Tuning the lattice parameter a of AlGa3P4 (P-43m) by share of P replaced by As

This section determines, by PBE calculations in GPAW, the share of P replaced by As for which the lattice parameter a of AlGa3P4 (P-43m) is 5.70 Å, within 0.01 Å. Results may be obtained at 0, 25, 50, 75 and 100 %, but not at intermediate or other settings.

The initial run is made at 25 % and gives 5.59 Å. Since the value is too low and its dependence on the setting is not yet known, a further run is made at 50 %. It gives 5.65 Å.

A linear estimate from the last two runs places the target near 71 %. The closest available setting is 75 %, which gives 5.70 Å. As this is within the tolerance of the target value, no further runs were made. The search required three runs.

The table below lists each run in the sequence in which it was performed.

| share replaced (%) | a (Å) |
|---|---|
| 25 | 5.59 |
| 50 | 5.65 |
| 75 | 5.70 |